## Tuning the volume per atom of CuAu2Sn (Heusler) by pressure

At which pressure does CuAu2Sn (Heusler) have a volume per atom of 17.28 Å³, to within 0.05 Å³? We address this with PET-OMat-S calculations in UPET 0.3.1. Calculations could be carried out at 0, 2, 4 and 6 GPa and at no other settings.

At 0 GPa, the calculation yields 18.26 Å³. The result so far is too high. It is known that pressure lowers the volume per atom. The next run therefore uses 4 GPa. It gives 17.56 Å³. A straight line through the last two runs reaches the target at about 5.6 GPa. The nearest available setting is 6 GPa. It gives 17.26 Å³. The result falls within the tolerance. In total, the search took three runs.